Determination of the strain along [11-20] under uniaxial stress at which Si5Sn7 (P3m1) attains a specified uniaxial stress

The aim is a uniaxial stress of −0.4 GPa (tolerance 0.1 GPa) for Si5Sn7 (P3m1), to be reached by adjusting the strain along [11-20] under uniaxial stress. All runs are carried out with tblite at the GFN1-xTB level. Calculations are available only at the settings -2.4, -1.2, +1.2 and +2.4 %.

A first calculation is made at +2.4 %, with the result 1.0 GPa.

A value that is too high has been obtained up to this point. Given that more stretching needs more tensile stress, the next run is made at +1.2 %. The result is 0.5 GPa.

On a straight line through the last two results the target lies near −1.0 %. This is approximated by −1.2 %, which gives −0.4 GPa.

The result agrees with the target, −0.4 GPa, to within the tolerance. The search is therefore stopped.

The following table lists every run mentioned in the preceding text, in the sequence in which the runs were made.

| strain (%) | uniaxial stress (GPa) |
|---|---|
| 2.4 | 1.0 |
| 1.2 | 0.5 |
| −1.2 | −0.4 |